## Searching crystals of space group I-4 for a chosen formation energy

Using SevenNet-0+D3(BJ) in SevenNet, we will calculate the formation energy of 10 crystals of space group I-4 one by one until we find one at -0.45 eV/atom, allowing a deviation of 0.09 eV/atom.

The table below collects the volume per atom for all candidates, known from earlier calculations.

| candidate | volume per atom (Å³) |
|---|---|
| BSbO4 | 13.376 |
| ZrTiGe2O8 | 10.148 |
| BaCaW2S8 | 25.536 |
| BaSrNbBiO6 | 15.433 |
| In2HgTe4 | 34.553 |
| BPS4 | 18.257 |
| YNbSi2O8 | 10.088 |
| BNO4 | 8.539 |
| ZnAlGaSiAs4 | 22.256 |
| Li2GePbTe4 | 32.760 |

For crystals of space group I-4, earlier results show a common pattern: when the volume per atom is larger, the formation energy is mostly higher as well. Let's use that to pick candidates. The first candidate is YNbSi2O8, and its formation energy comes out as -2.91 eV/atom. Because the result is too low, we choose Li2GePbTe4, whose volume per atom of 32.760 Å³ is larger. Its result is -0.43 eV/atom. Here we have found the crystal we wanted, after two runs.